The question is at which biaxial strain in the (0001) plane the volume per atom of ZnCdTe2 (P3m1) reaches 31.969 Å³, within 0.040 Å³. This can be answered with calculations using PET-MAD-S 1.6 in UPET. Only the following settings can be run: -1, -0.5, 0, +0.5 and +1 %.

The first run, at 0 %, gives 31.753 Å³. Here it helps to recall that stretching a crystal usually gives it more volume. The value is currently too low, so the next run uses +0.5 % and gives 31.961 Å³. That counts as a match for the target, and the search is finished after two runs.